I wanted to find the biaxial strain in the (0001) plane at which PtSeS (P3m1) has a volume per atom of 19.87 Å³, give or take 0.01 Å³, and used r2SCAN+D3(BJ) in VASP to get there. Keep in mind that I can only compute at -1.5, 0, +1.5 and +3 %.

I started at 0 % and got 19.83 Å³. That is too low, and one run doesn't tell me which way to go, so I made a second run at +3 %. It gives 19.75 Å³. The straight line through the last two results hits the target around -1.5 %. The closest setting is -1.5 %, and that gives 19.87 Å³. That falls inside the tolerance, and the search took three runs in total.